### Among lead-doped crystals: a crystal with a target substitution energy

Here, 14 lead-doped crystals are candidates. One of them should have a substitution energy of 0.4 eV, within 0.1 eV. The candidates are calculated one by one with r2SCAN, using the unnamed code. Earlier work provides distance to the site's neighbours for each candidate, as listed in the following table.

| candidate | crystal structure | defect | mean distance to neighbours (Å) |
|---|---|---|---|
| NaIn2TlC2 | P-6m2 | Pb-doped, cell of 24 atoms | 3.601 |
| AlGa2N3 | P6_3mc | Pb-doped, cell of 36 atoms | 2.262 |
| GaInSbAs | Pmm2 | Pb-doped, cell of 32 atoms | 2.872 |
| Cs4AgAu3O4 | Fmm2 | Pb-doped, cell of 36 atoms | 2.214 |
| AlAgHg2S4 | I-42m | Pb-doped, cell of 40 atoms | 2.850 |
| BaZnPdSb2 | P4/nmm | Pb-doped, cell of 30 atoms | 2.827 |
| SrCuAs | P6_3/mmc | Pb-doped, cell of 24 atoms | 2.785 |
| Cu2ZnSnS4 | I-4 | Pb-doped, cell of 32 atoms | 2.753 |
| CuAuSn2 | P-6m2 | Pb-doped, cell of 32 atoms | 2.941 |
| Al2Ru | Fddd | Pb-doped, cell of 48 atoms | 2.755 |
| In3Sb2P | P3m1 | Pb-doped, cell of 24 atoms | 2.925 |
| SrYCuSe3 | Cmcm | Pb-doped, cell of 36 atoms | 2.904 |
| PtIrMo6 | Pm-3 | Pb-doped, cell of 32 atoms | 2.857 |
| GaInSb2 | Cm | Pb-doped, cell of 32 atoms | 3.170 |

It has been found for lead-doped crystals that, where the distance to the site's neighbours is larger, the substitution energy is mostly lower. This guides the search. The first choice is Pb-doped AlAgHg2S4, with a result of 0.6 eV. The value is too high. The next candidate, Pb-doped SrYCuSe3, has a larger distance to the site's neighbours (2.904 Å). For it, 3.1 eV is obtained. The rule of thumb fails for Pb-doped SrYCuSe3. Its result lies further from the target. The distance to the site's neighbours alone is not enough. The search proceeds. To bring the value down, the search turns to Pb-doped NaIn2TlC2, which has a larger distance to the site's neighbours of 3.601 Å. Its result is 0.4 eV. A value of 0.4 eV is found for Pb-doped NaIn2TlC2. This meets 0.4 eV. All together, three runs were needed.